# Finding the share of Br replaced by Cl that gives CsRbSnBr6 (F-43m) a chosen volume per atom

Here we search for the share of Br replaced by Cl that gives CsRbSnBr6 (F-43m) a volume per atom of 33.93 Å³, to within 0.30 Å³. The calculations are done with PBE, using GPAW 26.7.0. We cannot choose any setting we like here. The only ones we can run are 0, 33.3, 66.7, 83.3 and 100 %.

The first run, at 66.7 %, gives 34.62 Å³.

The result is higher than we want, but one run cannot tell us the direction to take. We therefore make a second run at 100 %, which gives 32.73 Å³.

If we draw a straight line through the last two results, it meets the target at roughly 79 %. We take the closest available setting, 83.3 %, and get 33.73 Å³.

Because this is within the tolerance, the search is finished after three runs.